This section searches 9 films with (0001) faces for a surface energy of 0.5 J/m² within 0.1 J/m², calculating one candidate at a time with PBE+D3(BJ) in CP2K. For each candidate, the table below gives the mean nearest-neighbour distance obtained in previous calculations.

| candidate | crystal structure | film | mean nearest-neighbour distance (Å) |
|---|---|---|---|
| Ge3N4(0001) | P6_3/m | 7.8 Å | 1.8145 |
| GeO2(0001) | P3_221 | 9.5 Å | 1.7572 |
| In2O3(0001) | R-3c | 9.7 Å | 2.1087 |
| SiO2(0001) | P3_221 | 9.1 Å | 1.5965 |
| Si3N4(0001) | P6_3/m | 4.4 Å | 1.6722 |
| SnO2(0001) | P3_121 | 10.4 Å | 1.9649 |
| AlGaO3(0001) | R-3 | 8.8 Å | 1.8700 |
| Te(0001) | P3_121 | 11.9 Å | 3.0897 |
| BaSn3(0001) | P6_3/mmc | 10.8 Å | 3.1927 |

Within films with (0001) faces, those with a larger mean nearest-neighbour distance have in earlier results mostly shown a lower surface energy. The next candidate is chosen with this in mind.

1. Starting with AlGaO3(0001), one obtains 1.4 J/m².
2. Being above the target, the result points to a crystal with a larger mean nearest-neighbour distance. For SnO2(0001), with 1.9649 Å, the calculation gives 1.0 J/m².
3. This is too high, so a crystal with a larger mean nearest-neighbour distance is taken next: In2O3(0001), with a mean nearest-neighbour distance of 2.1087 Å. It gives 1.3 J/m².
4. The rule of thumb fails for In2O3(0001), whose result moved away from the target. Factors other than the mean nearest-neighbour distance evidently contribute, and further candidates are examined. Being above the target, the result points to a crystal with a larger mean nearest-neighbour distance. For Te(0001), with 3.0897 Å, the calculation gives 0.5 J/m².

With 0.5 J/m², Te(0001) satisfies the target, and the search is complete after four runs.